## Worked exercise: finding the strain along [100] under uniaxial stress that gives Sr2HfO4 (I4/mmm) a chosen transverse strain

Problem: at which strain along [100] under uniaxial stress does the transverse strain of Sr2HfO4 (I4/mmm) reach -0.378 %, within 0.040 %? We answer this with calculations using PBE in VASP. Only the settings -2, -1, +1 and +2 % are available for the calculations.

Step 1: run at +1 %. The value is -0.186 %. The value so far is too high. We know that a crystal that is stretched in one direction usually shrinks across it. This tells us which side to search. The next setting is +2 %, and it gives -0.368 %. That is close enough to -0.378 %. No further run is needed.